At which thickness of a hydrogen-capped film with (100) faces does the ionisation energy of SiGe (Pmma) reach 4.98 eV, within 0.03 eV? We answer this with revPBE calculations in VASP 6.6.1. Before these calculations, all structures had been relaxed with PBE. Settings available for runs: 4, 7.9, 11.9 and 15.8 Å. Intermediate values are not covered.

At 15.8 Å, the calculation gives 4.42 eV.

Since the first run already sat at the end of the range and fell short of the target, only settings on one side are left. Next is 11.9 Å: 4.46 eV.

This moves toward the target without reaching it. Going on to 7.9 Å gives 4.57 eV.

Still short of the target, so we continue in the same direction to 4 Å and get 4.98 eV.

With this result inside the tolerance, the search is complete.